**Looking among crystals of space group P4/mmm for a set effective hole mass**

Aim: among 12 crystals of space group P4/mmm, find one with an effective hole mass of 0.36 mₑ, within 0.07 mₑ. Candidates are calculated one by one with r2SCAN in VASP.

Each candidate has a known band gap from earlier calculations. They are as follows.

<table>
<tr><th>candidate</th><th>band gap (eV)</th></tr>
<tr><td>RbKH2</td><td>3.25</td></tr>
<tr><td>CsSnICl2</td><td>0.53</td></tr>
<tr><td>Rb2LuTlCl6</td><td>0.73</td></tr>
<tr><td>KYSn2O6</td><td>2.33</td></tr>
<tr><td>CsPbIF2</td><td>2.48</td></tr>
<tr><td>BaSrO4</td><td>3.07</td></tr>
<tr><td>KN3</td><td>4.05</td></tr>
<tr><td>CaMg2PN</td><td>0.64</td></tr>
<tr><td>Li5GaTeN2</td><td>0.86</td></tr>
<tr><td>CsPbI2Br</td><td>1.75</td></tr>
<tr><td>SrMgSe2</td><td>1.54</td></tr>
<tr><td>SrCa2AsN</td><td>0.65</td></tr>
</table>

For crystals of space group P4/mmm, earlier results link a larger band gap with a larger effective hole mass in most cases. That trend steers the choice of candidate.

KN3 is calculated first and gives 2.00 mₑ.

Above the target, so the search moves to a smaller band gap. SrMgSe2, with 1.54 eV, gives 0.37 mₑ.

This is the crystal that was looked for, so the search ends here.